Among 14 crystals that contain sulfur, a crystal with a band gap of 1.388 eV is sought, within a tolerance of 0.100 eV. Each candidate is calculated in turn, with evGW0@r2SCAN in VASP. Structural relaxation was carried out separately, with HSE06, before the present calculations. For all candidates, the mean atomic mass is available in advance. The values are as follows.

| candidate | mean atomic mass (u) |
|---|---|
| Ge2Bi2S5 (Cm) | 80.4 |
| Ca2Ti2SO5 (Fmm2) | 28.8 |
| ZrSiS4 (I4_1/amd) | 41.3 |
| CdAg2SnTe3S (Cc) | 107.7 |
| LaNbS4 (C2/c) | 60.0 |
| Zr2HfTiS2O6 (C2) | 47.4 |
| Al2CuAsS2 (I-4m2) | 42.8 |
| Mg2GaAgS4 (I-42m) | 44.3 |
| CdCu2SnSe2S2 (C2) | 72.5 |
| Ag2GeS3 (Cmc2_1) | 64.1 |
| CdCu2SnSe2S2 (Fmm2) | 72.5 |
| CuInS2 (I-42d) | 60.6 |
| CdCu2SiSe2S2 (Fmm2) | 61.2 |
| Mg4GaInAg2S8 (Amm2) | 47.1 |

Earlier results for crystals that contain sulfur show that those with a higher mean atomic mass mostly have a smaller band gap. This trend guides the choice of candidates here. Starting with CdCu2SnSe2S2 (Fmm2), the result was 0.440 eV. As the value is too low, the search moved to a lower mean atomic mass, choosing LaNbS4 (60.0 u). The calculation gave 1.330 eV. The target is reached with LaNbS4, at 1.330 eV, after two runs.